Search over the biaxial strain in the (0001) plane for a target mean nearest-neighbour distance of LaYAl2O6 (R32)

For LaYAl2O6 (R32), the biaxial strain in the (0001) plane giving a mean nearest-neighbour distance of 2.010 Å (within 0.002 Å) is determined by a series of PBEsol runs in GPAW. No settings other than -2, -1, 0, +1 and +2 % were considered in the runs.

Starting at 0 %, a value of 1.987 Å is obtained.

The result is too low, and stretching a crystal usually moves its atoms apart. The next setting is therefore +2 %, for which 2.010 Å is obtained.

This is within the tolerance, and the search is ended.